**A scan over the biaxial strain in the (001) plane to reach a wanted density for Na2PtH6 (Fm-3m)**

The question here is at which biaxial strain in the (001) plane the density of Na2PtH6 (Fm-3m) reaches 4.25 g/cm³, within 0.01 g/cm³. We answer it with PBEsol calculations in SIESTA 5.4.2. Runs can be done at 0, +1, +2 and +3 %, but not at any setting in between or beyond.

The first run, at +2 %, gives 4.17 g/cm³. So far the value is too low. Since stretching a crystal usually lowers its density, the next setting to try is 0 %, which gives 4.29 g/cm³. From a straight line through the two latest results, the target should be reached at about +0.7 %. Running at +1 %, the nearest option, gives 4.23 g/cm³. None of the available settings works. The target of 4.25 g/cm³ falls between the results for the neighbours 0 % and +1 %, and both miss by more than the tolerance. Of the two, +1 % comes closest with 4.23 g/cm³. A straight line between the results suggests about +0.7 %.